### Looking for the biaxial strain in the (001) plane that gives Al3In2As4P (Imm2) the wanted minimum direct gap

This search looks for the biaxial strain in the (001) plane that brings the minimum direct gap of Al3In2As4P (Imm2) to 2.143 eV (tolerance 0.007 eV). Calculations use TASK in VASP 6.6.1. Before these calculations, all structures had been relaxed with PBEsol. The available settings are limited to 0, +1, +2 and +3 %, and the answer must be sought among these.

First run at 0 %: 2.280 eV. Since the first run already used an extreme setting and its value was too high, the search can only move one way. +1 % is next and gives 2.240 eV. Drawing a straight line through the last two points puts the target near +3.4 %. So next is +3 %: 2.139 eV. That is within the tolerance, so the search stops here after three runs.